### Screening crystals that contain gallium for a target estimated Vickers hardness

We search 8 crystals that contain gallium for an estimated Vickers hardness of 4.51 GPa, allowing a deviation of 0.40 GPa. The calculations, one candidate at a time, use PBEsol+D3 in SIESTA 5.4.2.

The table below lists the volume per atom of every candidate, taken from earlier calculations.

| candidate | structure | volume per atom (Å³) |
|---|---|---|
| GaAlSb2 | P3m1 | 28.9 |
| GaN | zinc blende | 11.4 |
| GaAs | zinc blende | 22.7 |
| GaSb | zinc blende | 28.6 |
| Ga3BAs4 | P-43m | 20.1 |
| GaAlN2 | P3m1 | 10.9 |
| Ga3AlAs4 | P-43m | 22.7 |
| Ga3InAs4 | P-43m | 24.0 |

Since earlier results for crystals that contain gallium show that those with a larger volume per atom mostly have a lower estimated Vickers hardness, we let the volume per atom guide our choice. Our first choice is GaAs. Its estimated Vickers hardness is 6.46 GPa. Because the value is above the target, we look for a larger volume per atom and take Ga3InAs4 (24.0 Å³). Its result is 5.64 GPa. Since we are above the target, the next candidate should have a larger volume per atom. We choose GaSb, whose volume per atom is 28.6 Å³, and get 4.63 GPa. This is the crystal we wanted, found after three runs.